Worked example: choosing from crystals of space group Pm that contain silver by formation energy

Which of 9 crystals of space group Pm that contain silver has a formation energy of 0.1222 eV/atom, to within 0.0070 eV/atom? The formation energy is calculated with PBEsol in SIESTA, one candidate at a time. Earlier calculations have provided the volume per atom for every candidate. These are collected in the following table.

| candidate | volume per atom (Å³) |
|---|---|
| LiAg5Sn2 | 18.14 |
| In2Cu3Ag3 | 15.91 |
| NiCu3Ag2Sn2 | 15.23 |
| LiAg5Pb2 | 19.30 |
| In3Ag5O4 | 17.51 |
| Al2Cu3Ag3 | 14.23 |
| NiAg2Sn | 16.56 |
| LiAg5Ge2 | 16.58 |
| Ni2Cu3Ag | 11.90 |

For crystals of space group Pm that contain silver, earlier results indicate that the formation energy is mostly lower where the volume per atom is larger. We let this steer the search. The search opens with NiAg2Sn, which gives 0.0396 eV/atom. The target has not been reached, and so the next choice is NiCu3Ag2Sn2, with a smaller volume per atom (15.23 Å³). This gives 0.0422 eV/atom. To bring the value up, we move to Al2Cu3Ag3, whose volume per atom of 14.23 Å³ is smaller. Its result is −0.0810 eV/atom. The value for Al2Cu3Ag3 lies further from the target than before. The volume per atom is evidently not all that counts, and we proceed. Since the value is too low, we choose Ni2Cu3Ag, with a smaller volume per atom of 11.90 Å³, and obtain 0.1227 eV/atom. With this result we have found the crystal sought, and the search ends.